### Selection of a crystal from crystals of space group C2 by its band gap

Among 15 crystals of space group C2, one with a band gap of 4.12 eV is sought. The tolerance is 0.20 eV. Calculations use PBEsol in VASP 6.6.1 and cover one candidate per run.

Known values of the mean nearest-neighbour distance from earlier calculations are listed for all candidates.

| candidate | mean nearest-neighbour distance (Å) |
|---|---|
| Ga2Cd2BiSbS8 | 2.38 |
| Ta2Nb2P3N | 2.41 |
| HfSi2O6 | 1.66 |
| Al8Ga2SbAs5P4 | 2.42 |
| Sc3InSi4O14 | 1.72 |
| LuYSc2Ta4O16 | 1.96 |
| BaCa3Pd2O6 | 2.11 |
| CsRbZrI3Br3 | 2.92 |
| AuSbP2O7 | 1.67 |
| CsRbLa2Si8 | 2.66 |
| Ti2SiGe3 | 2.59 |
| Zn2Cu4SiGeS8 | 2.23 |
| TiSn2O6 | 1.92 |
| Zn6TeSe3S2 | 2.38 |
| In2Ag2TeSe3 | 2.63 |

Earlier results for crystals of space group C2 show a trend. Those with a larger mean nearest-neighbour distance mostly have a smaller band gap. This guides the choice of candidates. Ti2SiGe3 is calculated first. It gives 0.00 eV. The result falls short. The search moves to a smaller mean nearest-neighbour distance. The candidate is HfSi2O6, at 1.66 Å. The result is 5.07 eV. The target should lie near a mean nearest-neighbour distance of 1.83 Å, by a straight line through the last two results. TiSn2O6 has 1.92 Å, the nearest value left. The calculation gives 2.71 eV. A linear estimate from the last two results gives a mean nearest-neighbour distance of about 1.76 Å. The closest remaining candidate is Sc3InSi4O14, with 1.72 Å. Its result is 4.04 eV. The tolerance is met. This crystal is the result of the search.